The question here is at which strain along [1-100] under uniaxial stress the phonon-limited electron mobility at 300 K across the stress of BN (P6_3/mmc) reaches 12.5 cm²/(V s), within 0.4 cm²/(V s). Calculations with r2SCAN+rVV10 in VASP are used to answer it. The mobility also draws on other calculations: HSE06 bands from VASP, and GGA electron–phonon couplings from Quantum ESPRESSO. Within this work, runs are possible at 0, +1.2, +2.4 and +3.6 % and at no other settings.

First, +1.2 % is tried, giving 19.2 cm²/(V s).

Since the value is too high and one run alone cannot show the direction, a second run follows at +3.6 %, giving 12.4 cm²/(V s).

Since this result is close enough to the target of 12.5 cm²/(V s), the search ends.

By interpolation between the runs, the exact value of 12.5 cm²/(V s) corresponds to about +3.56 %.